Our question is simple to state: what pressure brings the lattice parameter c of TlBiSe2 (R-3m) to 22.315 Å, to within 0.060 Å? Calculations with r2SCAN in VASP will tell us. Runs are available at 0, 1.5, 3 and 6 GPa and at no other settings.

Our starting point is 3 GPa, which gives 22.199 Å.

The value so far is too low. We know that pressure usually shortens the lattice parameters, so the next setting to try is 1.5 GPa. It gives 22.493 Å.

None of the available settings gives a result within the tolerance. The target of 22.315 Å falls between the results for 1.5 GPa and 3 GPa, which are neighbours. The closest is 3 GPa, with 22.199 Å. Linear interpolation between the two results suggests the target would be met at about 2.4 GPa.